The task is to find the pressure at which AlIn2N3 (P-3m1) has a minimum direct gap of 1.122 eV. A result within 0.020 eV counts. We use PBE in VASP. We can only run the calculation at a fixed set of settings. These are 0, 2, 4 and 8 GPa.

We begin with a run at 0 GPa. It returns 0.950 eV. We started at the extreme setting. The value was too low. So we can only move in one direction, and 2 GPa comes next. It gives 1.031 eV. From a straight line through the last two results, we expect the target near 4.2 GPa. The nearest setting on offer is 4 GPa. There we get 1.109 eV. The result lies within the tolerance. The search is over after three runs.